Here the goal is a band gap of 2.33 eV, to within 0.08 eV, and the candidates are 11 crystals of space group I-4. Using PW91 in GPAW 26.7.0, we calculate them one at a time. The crystal structures were relaxed beforehand with PBEsol, a different method from the one used for these values. The table below gives the mean atomic mass, which is known for all candidates:

| candidate | mean atomic mass (u) |
|---|---|
| AlGa4Sb5 | 91.47 |
| GaInAg2Te4 | 113.84 |
| NaLiGa2Te4 | 84.97 |
| AlGa4As5 | 68.05 |
| Al2HgS4 | 54.68 |
| AlGa4N5 | 37.59 |
| CdCu2SiSe4 | 72.93 |
| AlGa4P5 | 46.07 |
| SrCaHfTaO6 | 58.31 |
| Si5GeN8 | 23.22 |
| Ga2CdS4 | 54.30 |

Past results for crystals of space group I-4 point the way, since a higher mean atomic mass in these crystals has mostly come with a smaller band gap. The search begins with CdCu2SiSe4, giving 0.47 eV. That falls short of the target, which points to a lower mean atomic mass. The choice is AlGa4N5, with a mean atomic mass of 37.59 u, and it comes out at 2.34 eV. AlGa4N5 meets the target with 2.34 eV, after two runs.